We used tblite with GFN1-xTB to work out which biaxial strain in the (0001) plane gave WMoSe4 (P-3m1) a band gap of 0.98 eV, allowing 0.03 eV either way. Only the settings 0, +1.5, +3 and +4.5 % are admissible for the calculations.

To begin with we ran at +4.5 %, and the result was 0.36 eV.
That first run, at the outermost setting, gave a value that was too low. Nothing lay past it, so we went the other way to +1.5 %, and the result was 0.78 eV.
Joining the last two results with a straight line pointed to about +0.1 % for the target. The run at 0 %, the nearest available setting, gave 0.97 eV.
That landed within the tolerance, which ended the search.